At which share of Mg replaced by In does MgZnPt (Imma) have a mean nearest-neighbour distance of 2.689 Å? Tolerance 0.003 Å. Runs use PET-MAD-S 1.6 in UPET 0.3.1. The available settings are 0, 25, 50, 75 and 100 %. Nothing in between can be run.

Initial setting 100 %. Got 2.716 Å.

The first run used the setting at one end of the range. Its value was too high. Only settings on one side are left, so 75 % is next. It gives 2.690 Å.

This is within the tolerance of the target. The search ends.